The aim of this part was to find the biaxial strain in the (001) plane at which the volume per atom of Si3Bi (Im-3m) reached 21.152 Å³, within 0.060 Å³. To answer this, calculations were run with SevenNet-0 in SevenNet. Because runs were possible at -1, 0, +1 and +2 % only, the search was restricted to this set of settings.

At 0 %, the first calculation gave 20.790 Å³. At this point the value was too low. From physics, stretching a crystal usually gives it more volume. Following this, +2 % was run next and gave 21.582 Å³.

A linear estimate from the last two runs put the target at about +0.9 %. The closest setting available was +1 %, and the run there gave 21.184 Å³. This was within the tolerance of the target, so the search ended.